The question here is which of 10 crystals that contain zinc has a mean nearest-neighbour distance of 2.3013 Å, within 0.0070 Å. The mean nearest-neighbour distance is calculated for one candidate at a time with PET-OMAD-S+D3(BJ) in UPET.

Already known for every candidate, the mean atomic mass is given in the following table.

| candidate | mean atomic mass (u) |
|---|---|
| ZnIn2Se4 (I-4) | 87.27 |
| RbZn2AsSe (I-4m2) | 74.02 |
| Zn3Se2S (Imm2) | 64.36 |
| Mg7ZnO8 (Cmmm) | 22.72 |
| Zn2PCl (P3m1) | 49.30 |
| MgZn2S3 (P3m1) | 41.87 |
| ZnCdSeS (Pm) | 72.21 |
| Zn4CdS5 (R3m) | 53.42 |
| Zn6SeS5 (P-4m2) | 52.63 |
| MgZnSe2 (P3m1) | 61.91 |

Earlier results for crystals that contain zinc indicate that a higher mean atomic mass mostly goes with a larger mean nearest-neighbour distance, and the workflow uses this to choose among the candidates.

Starting the search, RbZn2AsSe is calculated first and gives 2.5334 Å.

With the last result too high, MgZn2S3 is chosen next for its lower mean atomic mass of 41.87 u. Its calculation gives 2.3164 Å.

Since the result lies above the target, a crystal with a lower mean atomic mass is taken next: Mg7ZnO8, at 22.72 u, which gives 2.0875 Å.

The search finishes without success after three runs. The computed values, read together with the selection rule, narrow the expected mean atomic mass to the range from 22.72 u to 41.87 u, and no candidate that has not yet been run lies within it. The closest of the completed calculations was for MgZn2S3, which gave 2.3164 Å.